For Mg2Zn3CdO6 (P3m1), we look for the biaxial strain in the (11-20) plane at which the band gap comes to 1.199 eV within 0.020 eV. All runs use rev-vdW-DF2 and are done in CP2K 2026.2. All calculations start from structures relaxed earlier with PBEsol. Runs can be done at -2.4, -1.2, 0, +1.2 and +2.4 %, but not at any setting in between or beyond.

We start at 0 % and get 1.336 eV. The value is above the target, but one run alone cannot tell us which way to move. A second run at -2.4 % gives 1.422 eV. From a straight line through the two latest results, the target should be reached at about +3.8 %. Running at +2.4 %, the nearest option, gives 1.077 eV. A linear estimate from the last two runs points to about +0.7 %. We use +1.2 %, the nearest setting we can run, and obtain 1.207 eV. That is close enough to the target of 1.199 eV, so the search ends after four runs.